**On the choice of biaxial strain in the (0001) plane for a specified volume per atom in Al4C3 (R-3m)**

The question is at which biaxial strain in the (0001) plane the volume per atom of Al4C3 (R-3m) reaches 11.53 Å³, within 0.03 Å³. It is answered by calculations with PW91 in GPAW. At settings other than -1.6, -0.8, 0, +0.8 and +1.6 %, no runs could be done.

A first run is made at 0 %. It gives 11.68 Å³.

The current result is too high, and stretching a crystal usually gives it more volume. This fixes the side on which the next setting is chosen. At -1.6 % the calculation gives 11.37 Å³.

By a linear estimate based on the last two runs, the target lies at about -0.77 %. The next run is therefore at -0.8 %, with the result 11.52 Å³.

The result therefore agrees with the target of 11.53 Å³ within the tolerance, and no further run is needed.